I look for a surface energy of 0.54 J/m², within 0.01 J/m², among 9 films with (100) faces that contain selenium. Each candidate is calculated separately with PET-OMat-S+D3(BJ) in UPET. From previous calculations, the candidates have the following mean nearest-neighbour distances:

```json
[
  {"candidate": "ZnCd2SeS2(100)", "crystal structure": "Imm2", "film": "4.1 Å", "mean nearest-neighbour distance (Å)": 2.3662},
  {"candidate": "MgCd2Se3(100)", "crystal structure": "I-4m2", "film": "6.4 Å", "mean nearest-neighbour distance (Å)": 2.5838},
  {"candidate": "GaInAg2Se4(100)", "crystal structure": "I-4", "film": "9.0 Å", "mean nearest-neighbour distance (Å)": 2.4611},
  {"candidate": "In4Se3(100)", "crystal structure": "Pnnm", "film": "12.1 Å", "mean nearest-neighbour distance (Å)": 2.7813},
  {"candidate": "Hg3Te2Se(100)", "crystal structure": "I-4m2", "film": "9.0 Å", "mean nearest-neighbour distance (Å)": 2.7090},
  {"candidate": "Hg5Te3Se2(100)", "crystal structure": "C2", "film": "15.4 Å", "mean nearest-neighbour distance (Å)": 2.6580},
  {"candidate": "Zn4CdSe5(100)", "crystal structure": "I-4m2", "film": "6.1 Å", "mean nearest-neighbour distance (Å)": 2.4458},
  {"candidate": "Cd5Te2Se3(100)", "crystal structure": "Imm2", "film": "6.8 Å", "mean nearest-neighbour distance (Å)": 2.6598},
  {"candidate": "Zn2SeS(100)", "crystal structure": "Pmn2_1", "film": "3.9 Å", "mean nearest-neighbour distance (Å)": 2.3014}
]
```

Previous results for films with (100) faces that contain selenium link mean nearest-neighbour distance and surface energy. Those with a larger mean nearest-neighbour distance mostly have a lower surface energy, and I choose on that basis.

1. I begin with Hg5Te3Se2(100) and get a surface energy of 0.37 J/m².
2. That is below the target. Next is Zn4CdSe5(100), with a smaller mean nearest-neighbour distance of 2.4458 Å. Result: 0.55 J/m².

This crystal meets the target. Done after two runs.